Which strain along the line at right angles to a shortest lattice vector under uniaxial stress gives Ta2PdSe6 (single layer) a film height of 3.959 Å, within 0.005 Å, is the question here, and calculations with MACE-MPA-0 in MACE settle it. Runs are available at -1.6, -0.8, 0, +0.8 and +1.6 % and at no other settings.

We begin at 0 % and obtain 3.974 Å.

The first value is too high, but the way down is not yet clear. A run at -0.8 % gives 3.996 Å.

A linear estimate places the target at about +0.55 %. Taking the nearest available setting, +0.8 %, we obtain 3.950 Å.

Between the adjacent settings 0 % and +0.8 %, the result passes through 3.959 Å, but neither setting comes within the tolerance. Of the two, +0.8 % lies closer, giving 3.950 Å. Interpolating linearly, the target corresponds to roughly +0.50 %.